The question here is at which biaxial strain in the (001) plane the band gap of Sr2MnO4 (I4/mmm) reaches 0.701 eV, within 0.010 eV. I answered it with PBE calculations in CP2K 2026.2. We were limited to runs at -0.8, 0, +0.8 and +1.6 %.

The first run, at +1.6 %, gives 0.466 eV. The first result, taken at the outermost setting, was under the target. The search can only move one way from there, so 0 % followed, giving 0.614 eV. A straight line through the last two runs reaches the target at about -0.94 %. The nearest available setting is -0.8 %. It gives 0.695 eV. This is within the tolerance. The search is complete.